## Selecting by bulk modulus among crystals of three elements

I sought, among 13 crystals of three elements, a crystal with a bulk modulus of 54.3 GPa within 5.0 GPa. The bulk modulus was computed with PBEsol in GPAW 26.7.0, one candidate at a time. The table below gives the mean nearest-neighbour distance for each candidate, as obtained in earlier calculations.

```
candidate     structure  mean nearest-neighbour distance (Å)
Ni2AgGe         Heusler                               2.5476
HfMoAs4              Cm                               2.5960
LiInSi     half-Heusler                               2.6829
GeC3O8               C2                               1.4068
Si4GeSn           I-4m2                               2.4160
LiZnP      half-Heusler                               2.4624
GaIn4Sb5           Imm2                               2.7473
GaAlSb2           P-4m2                               2.6539
AlCu2Ag         Heusler                               2.5999
Zr3VC4            Pm-3m                               2.2761
LuTaO4            I-4m2                               2.0063
Cs2BrCl         Heusler                               3.6043
MgSb2O6         P-42_1m                               1.9365
```

In earlier results for crystals of three elements, the mean nearest-neighbour distance and the bulk modulus have mostly moved in opposite directions, a larger mean nearest-neighbour distance going with a lower bulk modulus. I follow this trend in picking the next candidate.

The first candidate is LuTaO4, with a bulk modulus of 175.0 GPa.

The result is above the target. Moving to a larger mean nearest-neighbour distance, I took GaIn4Sb5, at 2.7473 Å, which gives 45.4 GPa.

A linear estimate from the last two results places the target near a mean nearest-neighbour distance of 2.6964 Å. The closest remaining candidate is LiInSi (2.6829 Å), which gives 55.5 GPa.

I stop here, since this crystal meets the target of 54.3 GPa.